Calculations with PBEsol, performed in VASP, are used to determine the pressure at which MgZn2O3 (P6_3mc) attains a mean nearest-neighbour distance of 1.9457 Å, to within 0.0020 Å. The set of settings at which calculations were possible is limited to 0, 3, 6 and 12 GPa.

Calculated at 0 GPa, the value is 1.9733 Å.

The value obtained so far is too high. Since pressure usually brings the atoms closer together, the next run uses 3 GPa, which gives 1.9596 Å.

A linear estimate from the last two runs places the target near 6.0 GPa. The closest setting that can be used is 6 GPa, and there the value is 1.9469 Å.

The target is thus reached within the tolerance, and the search ends here.